### Looking for the pressure that gives MgZn3Cd2O6 (Cm) the wanted lattice parameter b

At which pressure does the lattice parameter b of MgZn3Cd2O6 (Cm) come to 3.31 Å, give or take 0.01 Å? We answer this with PET-OMat-S+D3(BJ) runs in UPET. The available settings are limited to 0, 5, 10 and 15 GPa, and the answer must be sought among these.

The first run, at 0 GPa, gives 3.36 Å.
5 GPa is the next setting to try, since the current value is too high and pressure usually shortens the lattice parameters. It comes out at 3.31 Å.
That meets the target: 5 GPa gives 3.31 Å, after two runs.